Out of 10 crystals of three elements, the aim was to find one with a Debye temperature of 407 K, allowing 10 K. Candidates were calculated one after another with SevenNet-l3i5 in SevenNet 0.13.0. The mean atomic mass of each candidate was already known and was listed in the table below.

| candidate | structure | mean atomic mass (u) |
|---|---|---|
| V6FePd | Pm-3 | 58.5 |
| Mg6TeS5 | P3m1 | 36.1 |
| Ag2ClF | P4/mmm | 67.5 |
| Cu5AuSn2 | Pmm2 | 94.0 |
| Si3SnC2 | P321 | 37.8 |
| SrMgGe | half-Heusler | 61.5 |
| Ag2SiSe3 | Cmc2_1 | 80.1 |
| HfTi2C3 | I4/mmm | 51.7 |
| CoNiCu | I4mm | 60.4 |
| HfMoN | P3m1 | 96.1 |

Earlier data on crystals of three elements showed a higher mean atomic mass mostly paired with a lower Debye temperature. The next candidate was chosen with this in mind. The first candidate was CoNiCu, whose Debye temperature came out as 442 K. Since the last result was too high, a candidate with a higher mean atomic mass was taken. For Ag2ClF (67.5 u), 106 K was obtained. From the last two results, a linear estimate gave a mean atomic mass of about 61.1 u. Of those not yet calculated, SrMgGe was nearest at 61.5 u. It gave 222 K. After three runs, the search was stopped. The results gathered and the guiding rule placed the mean atomic mass of the wanted crystal between 60.4 u and 61.5 u, but no remaining candidate had a value there. Of the crystals computed, CoNiCu came closest, with 442 K.